This record addresses the following question: which of 12 crystals of space group R3m that contain selenium has a refractive index of 2.44, within 0.03? The refractive index is calculated for one candidate at a time with PBEsol in VASP.

The band gap of each candidate is known from earlier calculations and is listed below.

```
candidate   band gap (eV)
NbCu3SeS3            1.54
Mg2SeS               2.60
NaPTeSe              0.65
ZnBe3Se4             2.03
CuSeCN               1.82
NbAg3Te3Se           0.95
ZnBeSe2              2.23
Ca2TeSe              2.52
TaCu3SeS3            1.77
VCu3SeS3             0.96
ZnAlAsSe             1.33
Be3CdSe3S            2.52
```

For crystals of space group R3m that contain selenium, earlier results indicate that band gap and refractive index mostly move in opposite directions. Candidates with a larger band gap are therefore expected to have a lower refractive index. For CuSeCN, the first crystal calculated, the refractive index is 2.24. This result is too low. A crystal with a smaller band gap is therefore next. This is NbCu3SeS3, with a band gap of 1.54 eV. It gives 2.65. A straight line through the last two results puts the target at a band gap of about 1.68 eV. Of the remaining candidates, TaCu3SeS3 comes nearest (1.77 eV) and gives 2.58. The search ended without a match. Taken together, the results so far and the search rule place the wanted crystal at a band gap between 1.77 eV and 1.82 eV, but none of the untried candidates falls in that range. The closest result was that of TaCu3SeS3, at 2.58.